**Tuning the minimum direct gap of Ti3SnPb2O9 (P4/mmm) through the pressure**

To find the pressure at which Ti3SnPb2O9 (P4/mmm) attains a minimum direct gap of 1.601 eV, within 0.004 eV, we performed a series of r2SCAN calculations with VASP. All calculations were performed on structures that had previously been relaxed with PBE. Since runs are possible only at 0, 2, 4 and 8 GPa, the answer is restricted to these values.

Starting at 0 GPa, we obtain 1.643 eV.
With the first run at the edge of the range giving too high a value, the search could continue in one direction only, and the run at 2 GPa then gave 1.623 eV.
A straight line through the last two results reaches the target at about 4.2 GPa. The nearest available setting is 4 GPa, which gives 1.602 eV.
The result is thus within the tolerance, and the search concluded after three runs in total.